The aim here is to find the strain along [100] under uniaxial stress at which Fe4Co5Ni (P4/mmm) has a transverse strain of -1.30 %, give or take 0.10 %, using calculations with PBEsol in VASP. The calculations can only be run at a fixed set of settings, however: -3, -1.5, +1.5 and +3 %.

We begin at -1.5 %, which yields 0.63 %. So far the value is too high. Since a crystal that is stretched in one direction usually shrinks across it, the next setting to try is +1.5 %, which gives -0.65 %.

Drawing a straight line through the two most recent results puts the target near +3.0 %. We run at +3 %, the closest setting on offer, and get -1.35 %. The result is within the tolerance, so the search finishes after three runs.